This record addresses the following question: at which biaxial strain in the (0001) plane does the in-plane stress of KAgBr2 (P-3m1) reach -0.7 GPa, within 0.1 GPa? The answer is determined by calculations with PBEsol in VASP. Results exist for the settings -1.5, -0.75, +0.75 and +1.5 % only. Intermediate settings were not computed.

The search begins at +0.75 %, where the result is 0.3 GPa. As more stretching needs more tensile stress, and the value obtained so far was too high, the search continued with -1.5 %. The result was -0.7 GPa. The result is close enough to -0.7 GPa, so no further runs are needed. The search took two runs.